Tuning the gap between filled and empty levels of Si3N4 (P6_3/m) through the share of Si replaced by Nb

We determine, through calculations with r2SCAN in the unnamed plane-wave code, the share of Si replaced by Nb at which the gap between filled and empty levels of Si3N4 (P6_3/m) equals 0.75 eV within 0.08 eV. Only the settings 0, 4.17, 8.33 and 16.67 % were available for the calculations, and any answer must be drawn from them.

The search opens with a run at 8.33 %, which gives 0.54 eV. Since the value is too low and one point gives no direction, we try 4.17 % next, which yields 0.93 eV. The search ended without a match. The target of 0.75 eV lies between the results for 4.17 % and 8.33 %, which are adjacent among the available settings, yet both miss it by more than the tolerance. The nearest result is 0.93 eV, for 4.17 %, and linear interpolation places the target at about 6.1 %.